# Dependence of the mean nearest-neighbour distance of Zn2CdHgS4 (P3m1) on biaxial strain in the (0001) plane

For Zn2CdHgS4 (P3m1), the biaxial strain in the (0001) plane was sought at which the mean nearest-neighbour distance equalled 2.393 Å to within 0.001 Å. The mean nearest-neighbour distance was calculated with PBEsol using GPAW. The calculations were restricted to -1.2, 0, +1.2 and +2.4 %, and no other settings were available.

The initial setting was 0 %, for which 2.376 Å was obtained. The current value was too low, and because stretching a crystal usually moves its atoms apart, the search turned to the side this implied. At +1.2 % the result was 2.385 Å. A straight line through the last two results reached the target at about +2.3 %. The nearest available setting was +2.4 %, which gave 2.393 Å. The value was within the tolerance, so the search concluded after three runs.